## Finding the share of Al replaced by Sc that gives Al3GaO6 (R3) a set volume per atom

Target: a volume per atom of 9.1 Å³ for Al3GaO6 (R3), within 0.1 Å³. Calculations with PBE in VASP 6.6.1 search over share of Al replaced by Sc. Only the settings 0, 33.3, 66.7 and 100 % are available for runs.

Starting at 100 % gives 11.5 Å³. The first run used the extreme setting and gave a value that is too high, so only settings on one side remain. The next is 66.7 %, which gives 10.6 Å³. A straight line through the last two runs reaches the target at about 11 %. The nearest available setting, 0 %, gives 9.1 Å³. The result lies within tolerance, and the search is complete after three runs.